This section seeks the strain along [110] under uniaxial stress at which WSiGe (I4mm) attains a mean nearest-neighbour distance of 2.62 Å, to within 0.01 Å, using PET-OMat-S as implemented in UPET. Calculations are available only at -3.6, -2.4, -1.2 and 0 %, so the answer can be given only in terms of these settings.

A first calculation at 0 % gives a value of 2.65 Å. It is established that stretching a crystal usually moves its atoms apart. As the value found up to this point is too high, the search continued at -1.2 %, where the calculation gave 2.64 Å. A linear estimate based on the last two runs puts the target near -3.6 %. Since the closest setting available is -3.6 %, the run is made there, with a result of 2.60 Å. A linear estimate from the two latest runs gives about -2.4 % for the target, and the nearest available setting, -2.4 %, produces 2.62 Å. Since this agrees with the target of 2.62 Å within the tolerance, no further runs are needed.